### Screening crystals that contain tin by their elastic constant C44

This section shows how to search a set of 11 crystals that contain tin for an elastic constant C44 of 9.56 GPa, within 2.00 GPa. The elastic constant C44 of each candidate is calculated in turn with MACE-MPA-0 in MACE.

The following table gives the mean nearest-neighbour distance for every candidate. These values were obtained in earlier calculations.

| candidate | mean nearest-neighbour distance (Å) |
|---|---|
| HfSn3Te8 (R-3m) | 2.94 |
| MnRu2Sn (Heusler) | 2.71 |
| GeSn2C (P-4m2) | 2.36 |
| BaCaSn2O6 (P4/mmm) | 2.22 |
| TaSnC2 (P-4m2) | 2.13 |
| Ag2Pd7Sn3 (P3m1) | 2.76 |
| Sr3Nb2SnO9 (P4/mmm) | 2.21 |
| ZnBeSn2As4 (I-42m) | 2.40 |
| Ni3Ag3Sn2 (P-6m2) | 2.77 |
| Si7Sn (P-43m) | 2.42 |
| SnSiO4 (F-43m) | 1.67 |

For crystals that contain tin, earlier results suggest a simple rule: where the mean nearest-neighbour distance is larger, the elastic constant C44 is mostly lower. We let this rule guide the search. We begin with MnRu2Sn. Its elastic constant C44 comes out as 113.27 GPa. The result exceeds the target. Following the rule of thumb, we move to a larger mean nearest-neighbour distance and calculate HfSn3Te8, whose mean nearest-neighbour distance is 2.94 Å. The result is 10.68 GPa. With this result we have found the crystal we were looking for, and no further candidates need to be examined.